Choice of the biaxial strain in the (0001) plane for a wanted mean nearest-neighbour distance in AlGa2InO6 (R3)

The biaxial strain in the (0001) plane is sought at which the mean nearest-neighbour distance of AlGa2InO6 (R3) reaches 1.9527 Å, within 0.0010 Å. This is answered by calculations with PET-OMat-S in UPET. Only the settings -3, -2, -1 and 0 % are available for runs.

The first run is made at −2 %. It gives 1.9327 Å. −1 % is chosen next. The reason is that the current value is too low and stretching a crystal usually moves its atoms apart. The run at −1 % gives 1.9421 Å. From a linear estimate, the target is expected near +0.1 %. So 0 % is used, as the closest setting. The result is 1.9521 Å. This is within the tolerance, and the search ends.